We look for the biaxial strain in the (0001) plane that brings the density of InN (wurtzite) to 6.828 g/cm³, allowing a tolerance of 0.009 g/cm³. The calculations use PET-OMAD-S in UPET 0.3.1. Since calculations could be done at -0.75, 0, +0.75 and +1.5 % only, the question must be answered among these values.

We begin at 0 % and obtain 6.887 g/cm³. At present the result is too high. We know that stretching a crystal usually lowers its density, and this points towards +0.75 %. That setting gives 6.824 g/cm³. We have thus reached 6.828 g/cm³ within the tolerance, and the search finishes here. Interpolation between the calculated points puts the setting for exactly 6.828 g/cm³ at about +0.702 %.